The aim is to find, by calculation with PBE+D3(BJ) in VASP, the biaxial strain in the (010) plane for which the in-plane stress of W3MoS8 (Imm2) equals -2.8 GPa within 0.6 GPa. Calculations are available at -2, -1, +1 and +2 % and at no other settings.

The search opens with a run at +1 %, which gives 2.9 GPa. The value so far is too high. Since more stretching needs more tensile stress, the next setting is -2 %, which gives -6.4 GPa. A straight line through the last two runs reaches the target at about -0.8 %. The nearest available setting is -1 %, which gives -3.1 GPa. Since this falls within the tolerance, the search is complete.